Which of 12 crystals of space group P3m1 that contain carbon has an elastic constant C11 of 405.95 GPa, give or take 10.00 GPa? To answer this, we calculate the elastic constant C11 of one candidate after another, using MACE-MPA-0 in MACE. For every candidate the formation energy is known from earlier calculations, and the table below summarises these values.

| candidate | formation energy (eV/atom) |
|---|---|
| TiTa2VC2 | -0.5902 |
| ZnSiCS | -0.1124 |
| TiTa3Nb4C4 | -0.5850 |
| Si5Ge5C2 | 0.3077 |
| Hf5NbC3N3 | -1.3730 |
| Hf2NbSiC4 | -0.0948 |
| Zr2NbSiC4 | -0.0157 |
| Ti2NbSiC4 | -0.0701 |
| Zr2Nb4C3N3 | -0.9268 |
| Ta3Nb4WC4 | -0.5114 |
| TiVC | -0.5573 |
| TaV2CN2 | -0.6678 |

We can guide the search with a trend seen in earlier results for crystals of space group P3m1 that contain carbon: where the formation energy is higher, the elastic constant C11 is mostly lower.

1. We start with Ti2NbSiC4, whose elastic constant C11 comes out as 240.81 GPa.
2. The result lies below the target. Following the rule of thumb, we pick a crystal whose formation energy is lower, namely TiTa2VC2 (-0.5902 eV/atom), and obtain 405.71 GPa.

This is the crystal we wanted, found after two runs.